Our goal is an ionisation energy of 7.24 eV, within 0.10 eV, and the candidates are 10 films that contain gallium. Each is calculated separately with WC using GPAW 26.7.0. The structures used here were not relaxed with the same method but had been relaxed beforehand with PBEsol.

From earlier calculations, we know the band gap of each candidate. The values are collected in the table below.

| candidate | crystal structure | film | band gap (eV) |
|---|---|---|---|
| Ga3As2P(100) | Pmn2_1 | 4.0 Å | 1.638 |
| GaInS2(100) | Pmn2_1 | 9.4 Å | 1.277 |
| GaBSb2(11-20) | R3m | 8.0 Å | 0.369 |
| YGa2InN4(010) | – | 12 Å, Y at the surface | 0.756 |
| Al2GaIn2P5(010) | Cm | 6.0 Å | 0.561 |
| Al2Ga3AsP4(010) | Cm | 5.8 Å | 0.342 |
| GaPO4(100) | I-4 | 9.9 Å | 3.309 |
| Ga3SbAsP(010) | Imm2 | 8.1 Å | 0.636 |
| GaAlN2(11-20) | R3m | 9.4 Å | 2.111 |
| GaIn2As2P(010) | Cm | 8.3 Å | 1.215 |

Earlier results for films that contain gallium show that those with a larger band gap mostly have a higher ionisation energy as well. This trend guides the choice of which candidate to try next.

The first candidate is Ga3SbAsP(010), and its ionisation energy comes out as 4.60 eV. Being below the target, the result points toward a larger band gap, so we calculate Ga3As2P(100) (1.638 eV) and find 5.37 eV. The result falls short of the target. We therefore choose GaPO4(100), with its larger band gap of 3.309 eV, and the calculation gives 8.52 eV. Being above the target, the result points toward a smaller band gap, so we calculate GaAlN2(11-20) (2.111 eV) and find 5.76 eV. The results gathered so far, read alongside the rule that steered the search, point to a band gap somewhere between 2.111 eV and 3.309 eV for the crystal we are looking for. None of the remaining candidates lies in that range, so the search stops here. Of all the crystals computed, GaPO4(100) came nearest, at 8.52 eV.